The task is to find, among 11 films that contain phosphorus, one whose ionisation energy is 4.145 eV, within 0.080 eV. I calculate candidates one by one with HSE06 in VASP 6.6.1. The geometries are those relaxed with r2SCAN, a separate step with another method.

We already have the band gap for every candidate from earlier calculations. They are:

```
candidate         crystal structure    film  band gap (eV)
SrZrPI(11-20)                   R3m   4.0 Å          0.278
CaCd2P2(11-20)                P-3m1   8.5 Å          1.382
In3SbP2(010)                   Imm2  19.3 Å          0.989
In3As2P(100)                   Imm2   6.4 Å          1.122
TaNbP2(010)                      Pc  14.1 Å          0.218
In3P2N(11-20)                  P3m1   7.9 Å          1.456
Sr2Au2AsP(11-20)              P-6m2   6.6 Å          0.436
MgGeP2(010)                  Pna2_1  12.2 Å          2.162
In5AsP3N(010)                  Imm2   6.1 Å          0.697
B3AsP2(11-20)                  P3m1   8.1 Å          1.307
CuPN2(110)                    I-42d   9.3 Å          2.996
```

For films that contain phosphorus, earlier results show the band gap and the ionisation energy mostly rising together. I use this to pick the next candidate.

I start with TaNbP2(010), which gives 4.031 eV.

The result falls short, so a crystal with a larger band gap comes next. For SrZrPI(11-20) (0.278 eV) I get 2.781 eV.

SrZrPI(11-20) goes the wrong way, contrary to the rule of thumb. The band gap alone does not decide the result. Since the result lies below the target, I pick B3AsP2(11-20), whose band gap is larger at 1.307 eV. It gives 6.026 eV.

A straight line through the last two results puts the target at a band gap of about 0.711 eV. Of the crystals left, In5AsP3N(010) comes nearest (0.697 eV), and it gives 5.157 eV.

That is too high, so I take a crystal with a smaller band gap next: Sr2Au2AsP(11-20), whose band gap is 0.436 eV. It gives 4.156 eV.

This meets the target 4.145 eV within the tolerance, and the search ends with this crystal.